Finding the share of Hf replaced by Zr that gives Hf3Si3N8 (R3) a chosen lattice parameter c

For Hf3Si3N8 (R3), which share of Hf replaced by Zr gives a lattice parameter c of 6.7334 Å? Within 0.0020 Å is close enough. Calculations with PET-OMat-S in UPET will tell. Only a fixed set of settings is allowed: 0, 33.3, 66.7 and 100 %.

To begin, we take 100 %. This yields 6.7460 Å. Starting at an extreme setting gave a value that was too high. Only one direction is now open. The next run uses 66.7 % and returns 6.7327 Å. The target is met, so the search finishes. Between the runs, interpolation gives about 68.5 % for exactly 6.7334 Å.